# Matching a target transverse speed of sound among crystals of space group R3m

Among 11 crystals of space group R3m, which one reaches a transverse speed of sound of 2.46 km/s, within 0.07 km/s? Calculations with SevenNet-0 in SevenNet 0.13.0 go through them one at a time. The table below shows each candidate's volume per atom, as found in earlier calculations.

| candidate | volume per atom (Å³) |
|---|---|
| In7Sb2P5 | 29.10 |
| GaIn6Sb7 | 35.60 |
| ScZn3InO6 | 12.90 |
| AlGaSbAs | 26.99 |
| Mg2Zn3Cd2O7 | 13.61 |
| MnZnS2 | 21.15 |
| Sc2AlGa2N5 | 10.09 |
| ZrHfW3Mo | 18.59 |
| KVS2 | 20.84 |
| AlAuSe2 | 26.74 |
| InAuTeSe | 31.42 |

For crystals of space group R3m, earlier data suggest the volume per atom and the transverse speed of sound mostly move in opposite directions: a larger volume per atom usually means a lower transverse speed of sound. This steers the search.

1. We start with GaIn6Sb7. Its transverse speed of sound comes out at 1.53 km/s.
2. That is too low, so a crystal with a smaller volume per atom is next: AlGaSbAs, whose volume per atom is 26.99 Å³. It gives 2.11 km/s.
3. A straight line through the last two results puts the target at a volume per atom of about 21.79 Å³. Of the crystals left, MnZnS2 comes nearest, at 21.15 Å³, and gives 2.38 km/s.
4. Joining the last two results with a straight line suggests a volume per atom near 19.42 Å³. Among those left, ZrHfW3Mo is nearest with 18.59 Å³. It comes out at 1.80 km/s.
5. The result for ZrHfW3Mo moved away from the target, against the rule of thumb, so volume per atom is not all that counts. The search goes on. Since the value falls short, we turn to Mg2Zn3Cd2O7, with a smaller volume per atom of 13.61 Å³. The result is 2.47 km/s.

That is a match, which ends the search after five runs.